Adjusting biaxial strain in its plane to reach a set ionisation energy for ZrHf3Se8 (single layer)

Objective: an ionisation energy of 6.04 eV ± 0.01 eV for ZrHf3Se8 (single layer), reached by adjusting the biaxial strain in its plane. Method: r2SCAN, run in GPAW. Calculations are restricted to the settings 0, +0.75, +1.5 and +2.25 %.

At 0 %, the first calculation yields 5.96 eV. With +1.5 %, the next run gives 6.10 eV. This follows from the first run, which used the outermost setting and returned a value that was too low, so only one side of the range was left to search. The last two runs, joined by a straight line, point to roughly +0.86 %. Run at +0.75 %: 6.04 eV. The search ends here, since the result is close enough to the target. Total: three runs.